### Finding the biaxial strain in the (100) plane at which Hf3Ni2Si3 (Cmcm) has the desired mean nearest-neighbour distance

For Hf3Ni2Si3 (Cmcm), the biaxial strain in the (100) plane is sought at which the mean nearest-neighbour distance equals 2.4702 Å to within 0.0010 Å. The calculations use PET-MAD-S 1.6 in UPET. The runs are restricted to the settings 0, +1.2, +2.4 and +3.6 %. Intermediate values cannot be computed.

A first run is made at 0 %. It gives 2.4419 Å.
The value obtained is too low. Physically, stretching a crystal usually moves its atoms apart. The search accordingly proceeds to +1.2 %, with a result of 2.4501 Å.
A linear estimate through the two latest runs gives about +4.1 %. The run at the nearest setting, +3.6 %, yields 2.4696 Å.
The target is 2.4702 Å, and this result falls within the tolerance. The search ends after three runs.